The question is at which biaxial strain in the (10-10) plane the density of ZnTe (wurtzite) reaches 5.58 g/cm³, within 0.01 g/cm³. Calculations with Stillinger-Weber in LAMMPS answer it. The calculations cover only the settings -2.4, -1.2, 0, +1.2 and +2.4 %.

The first setting is +2.4 %. It gives 5.51 g/cm³.

The next run uses +1.2 % and gives 5.58 g/cm³. This choice follows from the last result, which was too low, and from the fact that stretching a crystal usually lowers its density. This is within the tolerance. The search ends here.